Among 12 crystals that contain tungsten, one is sought whose formation energy equals −0.6044 eV/atom within 0.0300 eV/atom. Each candidate is calculated in turn with rVV10 in the unnamed code.

Values of the volume per atom for the candidates are known from earlier calculations and are collected below.

| candidate | volume per atom (Å³) |
|---|---|
| TaWSe4 (P-6m2) | 22.150 |
| WMoS4 (P-6m2) | 18.570 |
| NbW3Se8 (P-6m2) | 21.733 |
| WMo3Se6S2 (Cm) | 20.665 |
| W2MoS6 (P3m1) | 18.542 |
| TaW3Se2S6 (P3m1) | 19.621 |
| Re2W2Se7S (Pm) | 20.903 |
| ZrWSe3S (P3m1) | 22.855 |
| WMo3S8 (P-6m2) | 18.554 |
| W2MoO6 (P3m1) | 11.643 |
| Nb2WMoSe4S4 (Pm) | 20.768 |
| Re3WSe6S2 (P3m1) | 20.257 |

Earlier results for crystals that contain tungsten show that those with a larger volume per atom mostly have a higher formation energy. This guides the choice of candidates.

1. The calculation for Nb2WMoSe4S4, the first candidate, gives −0.8433 eV/atom.
2. The value falls short of the target. The next choice is TaWSe4, which has a larger volume per atom of 22.150 Å³, and the calculation gives −0.5848 eV/atom.

That result is within the tolerance, so this is the crystal that was sought.